### Pressure at which KLaZr2O6 (P4/mmm) attains the wanted lattice parameter a

At which pressure does the lattice parameter a of KLaZr2O6 (P4/mmm) come to 4.013 Å, within 0.004 Å? This is answered by PBEsol calculations carried out in Quantum ESPRESSO 7.5. Only 0, 2.5, 5 and 10 GPa are supported as settings for new runs.

A first run is made at 0 GPa, giving 4.091 Å. It is known that pressure usually shortens the lattice parameters. With the current value too high, 5 GPa was therefore chosen next, and 4.049 Å was obtained. The linear estimate based on the last two runs is 9.3 GPa. Taking the nearest available setting, 10 GPa, yields 4.011 Å. With this, 4.013 Å is matched within the tolerance after three runs, and the search is closed.

For reference, the runs are tabulated below in the order of execution.

| pressure (GPa) | a (Å) |
|---|---|
| 0 | 4.091 |
| 5 | 4.049 |
| 10 | 4.011 |